**Finding the biaxial strain in the (100) plane that gives Ga3InSe4 (Cm) the wanted band gap**

I want to find the biaxial strain in the (100) plane at which the band gap of Ga3InSe4 (Cm) reaches 1.23 eV, within 0.04 eV, using HSE06@PBE calculations in GPAW. All geometries come from an earlier relaxation with r2SCAN+D3(BJ). I can only run the calculations at -1.6, -0.8, 0, +0.8 and +1.6 %.

First setting tried: 0 %. Result: 1.41 eV.

Above target. One run is not enough to choose a direction, so next is -1.6 %, giving 1.82 eV.

The linear estimate from the last two runs is about +0.70 %. I used +0.8 %, the closest setting, and got 1.21 eV.

Close enough to 1.23 eV. Search done.

I list every run so far below, in the order in which it was made.

```
strain (%)  band gap (eV)
0                    1.41
-1.6                 1.82
0.8                  1.21
```